Locating the strain along [0001] under uniaxial stress at which ZnHgS2 (P3m1) reaches a target transverse strain

The target is a transverse strain of 0.26 % for ZnHgS2 (P3m1), with a tolerance of 0.05 %. We vary the strain along [0001] under uniaxial stress and calculate each setting with Stillinger-Weber in LAMMPS. Keep in mind that calculations can be run only at -1.6, -0.8, +0.8 and +1.6 %, so the answer has to be one of these settings.

The search begins at -1.6 %, with a result of 0.54 %. The result so far is too high, and a crystal that is stretched in one direction usually shrinks across it. On that basis the search continues with +0.8 %, which returns -0.25 %. The last two points, joined by a straight line, suggest about -0.75 %. We take the nearest available setting, -0.8 %, which gives 0.26 %. With this result inside the tolerance, the search is complete. It took three runs in total.